Which of 15 crystals of space group R3 has a band gap of 3.52 eV, within 0.20 eV? Candidates are calculated one at a time with LAK in VASP. The structures were not relaxed with the method used here but with PBEsol.

Below, each candidate is listed with its known mean atomic mass.

```
candidate,mean atomic mass (u)
Cr2AlCuSe6,67
MnCr3Si4,40
InAu4Bi,185
Al4Pt3Ir,111
Y2ScInO6,43
Al2GaInO6,33
Al4NiPt3,94
Zr3Si3N8,34
Mn3TeO6,39
TiCr3Si4,40
Mn3SeO6,34
Mn3SO6,29
AlGaO3,29
Sc2AlGaO6,28
Hf3Si3N8,52
```

Earlier results for crystals of space group R3 show that those with a higher mean atomic mass mostly have a smaller band gap. This guides the choice among the candidates.

The first candidate is Al2GaInO6, with a band gap of 4.11 eV. The value lies above the target. The next choice is Y2ScInO6, with a higher mean atomic mass of 43 u. It gives 4.73 eV. Against expectation, the result for Y2ScInO6 is further from the target. The mean atomic mass gives only a rough guide. Since the value is too high, Hf3Si3N8 is taken next for its higher mean atomic mass of 52 u. The result is 3.50 eV. This crystal meets the target within the tolerance. The search is complete.